**The biaxial strain in the (10-10) plane at which Hf8O13 (R-3) reaches a set volume per atom**

The task is to find the biaxial strain in the (10-10) plane at which the volume per atom of Hf8O13 (R-3) reaches 14.211 Å³, within 0.020 Å³. Calculations with PBE in VASP answer this. Calculations are available only at -1.6, -0.8, 0, +0.8 and +1.6 %.

The starting point is -0.8 %. There the value is 14.035 Å³. A result that is too low calls for a change of setting. The change is chosen because stretching a crystal usually gives it more volume. 0 % is taken next. It yields 14.148 Å³. The last two runs define a straight line. It meets the target at about +0.45 %. The next run is at +0.8 %, the nearest available setting, and gives 14.259 Å³. 0 % and +0.8 % are neighbouring settings. The target of 14.211 Å³ lies between their results. Neither result is within the tolerance. The closer one is +0.8 %, with 14.259 Å³. A straight line between the two results reaches the target at about +0.45 %.